**Screening films with (001) faces for a given ionisation energy**

Which of 14 films with (001) faces has an ionisation energy of 7.237 eV, within 0.100 eV? The ionisation energy is calculated with PBE in CP2K, one candidate at a time. The crystal structures were relaxed beforehand with PBEsol, a different method from the one used for these values.

From previous calculations, the band gaps of the candidates are:

```json
[
  {"candidate": "Ag2CO3(001)", "crystal structure": "P2_1/m", "film": "4.9 Å", "band gap (eV)": 1.5},
  {"candidate": "MgTa2O6(001)", "crystal structure": "P4_2/mnm", "film": "13.8 Å", "band gap (eV)": 2.7},
  {"candidate": "GaCl2(001)", "crystal structure": "Pnna", "film": "9.5 Å", "band gap (eV)": 3.8},
  {"candidate": "HfGeO4(001)", "crystal structure": "I4_1/a", "film": "10.5 Å", "band gap (eV)": 3.7},
  {"candidate": "LaTaO4(001)", "crystal structure": "P2_1/c", "film": "7.6 Å", "band gap (eV)": 4.1},
  {"candidate": "NbSeBr(001)", "crystal structure": "F-43m", "film": "10.3 Å", "band gap (eV)": 0.2},
  {"candidate": "SrMgS2(001)", "crystal structure": "–", "film": "10 Å, Sr at the surface", "band gap (eV)": 2.2},
  {"candidate": "AlGaO3(001)", "crystal structure": "C2/m", "film": "16.7 Å", "band gap (eV)": 1.9},
  {"candidate": "HfTiO4(001)", "crystal structure": "P-42_1m", "film": "6.2 Å", "band gap (eV)": 3.3},
  {"candidate": "ScN(001)", "crystal structure": "rock salt", "film": "6.7 Å", "band gap (eV)": 0.1},
  {"candidate": "AlGaCu2O4(001)", "crystal structure": "Pnnm", "film": "5.8 Å", "band gap (eV)": 1.0},
  {"candidate": "BaSnPbO4(001)", "crystal structure": "–", "film": "13 Å, Pb at the surface", "band gap (eV)": 2.3},
  {"candidate": "NbAlO4(001)", "crystal structure": "C2/m", "film": "6.2 Å", "band gap (eV)": 3.7},
  {"candidate": "GaInO3(001)", "crystal structure": "C2/m", "film": "11.8 Å", "band gap (eV)": 0.6}
]
```

The choice is guided by a trend seen earlier for films with (001) faces. Those with a larger band gap mostly show a higher ionisation energy. The first candidate is GaInO3(001), with an ionisation energy of 6.577 eV. Since the value lies below the target, we take Ag2CO3(001), whose band gap is larger at 1.5 eV. Its result is 5.824 eV. The calculation for Ag2CO3(001) moved away from the target. The band gap does not decide everything, and the search continues from here. Since the value lies below the target, we take HfTiO4(001), whose band gap is larger at 3.3 eV. Its result is 7.255 eV. The result is within the tolerance. This is the crystal we were searching for.